# Search among crystals that contain silicon for a specified minimum direct gap

The aim was to find which of 8 crystals that contain silicon has a minimum direct gap of 1.32 eV to within 0.10 eV. Candidates were calculated one after another with SIESTA 5.4.2 at the BLYP level.

The formation energy of each candidate, as known from earlier calculations, is listed in the following table.

\begin{tabular}{lrr}
\hline
candidate & structure & formation energy (eV/atom) \\
\hline
CsRbSiF6 & F-43m & -3.248 \\
ScTaPd2Si2 & R3m & -0.549 \\
MgSiN2 & R3m & -0.989 \\
SrHfSi3O9 & P-6c2 & -3.125 \\
BaHfSi3O9 & P-6c2 & -3.142 \\
HfSi3PbO9 & P-6c2 & -2.787 \\
TiSiO4 & F-43m & -2.994 \\
Hf3SiO8 & Cmmm & -3.298 \\
\hline
\end{tabular}

Earlier results for crystals that contain silicon show that those with a higher formation energy mostly have a smaller minimum direct gap. This trend was used to guide the choice of candidates. Initially, SrHfSi3O9 was calculated, and its minimum direct gap was found to be 4.93 eV. The result lay above the target. Accordingly, a candidate with a higher formation energy was selected, namely ScTaPd2Si2 (-0.549 eV/atom), which gave 1.23 eV. This crystal is therefore the one that was sought, and the search was ended.